### Search among crystals of space group I4/mmm for a given transverse speed of sound

Which of 12 crystals of space group I4/mmm has a transverse speed of sound of 2.49 km/s, within 0.10 km/s? We calculate the transverse speed of sound for one candidate at a time with PBEsol in Quantum ESPRESSO 7.5.

Below is the volume per atom for each candidate. These values come from earlier calculations.

| candidate | volume per atom (Å³) |
|---|---|
| Rb2MgF4 | 16.12 |
| Ba2Hg | 42.60 |
| K2MgI4 | 40.64 |
| Li2CN2 | 11.63 |
| W2Mo | 15.55 |
| NbPd3 | 15.00 |
| Zn2CdBr4F2 | 24.26 |
| SrFe2P2 | 15.78 |
| Mg2ZnO3 | 9.49 |
| Zn3Br4F2 | 23.84 |
| SrAg2Si2 | 19.54 |
| Mg3ZnO4 | 9.45 |

For crystals of space group I4/mmm, earlier results link the two properties. Those with a larger volume per atom mostly have a lower transverse speed of sound. The next candidate is chosen on this basis.

1. First we calculate Mg3ZnO4. The transverse speed of sound is 4.96 km/s.
2. The result is above the target. Next is K2MgI4, whose volume per atom is larger, at 40.64 Å³. It gives 1.24 km/s.
3. This is too low. So a crystal with a smaller volume per atom is next: Zn2CdBr4F2, with 24.26 Å³. It gives 1.84 km/s.
4. This falls short. The next candidate, SrAg2Si2, has a smaller volume per atom of 19.54 Å³. Its result is 2.83 km/s.
5. A linear estimate from the last two results gives a volume per atom of about 21.16 Å³. The closest remaining candidate is Zn3Br4F2, at 23.84 Å³. The result is 1.89 km/s.

No crystal was found. The volume per atom of the wanted crystal is expected to lie between 19.54 Å³ and 23.84 Å³, given the results and the rule that guided the search. None of the remaining candidates falls there. The nearest value came from SrAg2Si2: 2.83 km/s. The search used five runs in total.